**Which biaxial strain in the (110) plane yields the wanted volume per atom for MnPt (P4/mmm)**

Task: find the biaxial strain in the (110) plane at which the volume per atom of MnPt (P4/mmm) reaches 14.583 Å³, within 0.010 Å³. Calculations with PBEsol in GPAW answer this. The available settings are -1, -0.5, 0, +0.5 and +1 %, and nothing in between can be run.

Starting at 0 % yields 14.450 Å³.

So far the result is too low, and stretching a crystal usually gives it more volume. That points to +1 %, which gives 14.577 Å³.

Close enough to 14.583 Å³. The search stops after two runs.